Here the biaxial strain in the (0001) plane is varied until the calculated mean nearest-neighbour distance of ZrMoCN (P-3m1) lies within 0.002 Å of 2.206 Å. All runs use PBEsol in VASP 6.6.1. Runs are possible only at the following settings: -3, -1.5, 0, +1.5 and +3 %.

A first calculation at +1.5 % yields 2.231 Å.

The value obtained so far is too high. Because stretching a crystal usually moves its atoms apart, the search moves to −1.5 %, which gives 2.207 Å. This result lies within the tolerance around the target of 2.206 Å, so the search stops here after two runs.